The task is to find the biaxial strain in the (100) plane at which the density of Si2GeP4 (P2_1/m) reaches 2.72 g/cm³, to within 0.01 g/cm³. Calculations with PET-OMat-S in UPET are used to answer it. For this study, calculations are possible at -2.4, -1.2, 0, +1.2 and +2.4 % and at no other setting.

A first calculation at 0 % yields 2.66 g/cm³. The result stands too low, and stretching a crystal usually lowers its density. On that basis −2.4 % is chosen next and gives 2.73 g/cm³. The result is within tolerance of the target of 2.72 g/cm³, and the search closes here. An interpolation between the results places an exact 2.72 g/cm³ at about −2.06 %.